## On the pressure required for a given phonon-limited resistivity at 300 K in NbN (NiAs type)

The aim is to find the pressure at which NbN (NiAs type) has a phonon-limited resistivity at 300 K of 12.6 μΩ cm, to within 0.1 μΩ cm. Calculations were carried out with PBEsol in the unnamed plane-wave code. Calculations are available only at 0, 4, 8 and 12 GPa.

Starting at 0 GPa, the calculation returns 14.7 μΩ cm.

The value from the first run, taken at an end of the range, was too high. Since the search cannot go further in that direction, it proceeds to 4 GPa, where the value is 13.9 μΩ cm.

The last two runs, joined by a straight line, point to approximately 10.5 GPa. At 12 GPa, the closest available setting, the value is 12.6 μΩ cm.

The tolerance is satisfied with this run, which concludes the search after three runs.

The table below lists each run described above, in the sequence in which it was performed.

| pressure (GPa) | resistivity from phonons at 300 K (μΩ cm) |
|---|---|
| 0 | 14.7 |
| 4 | 13.9 |
| 12 | 12.6 |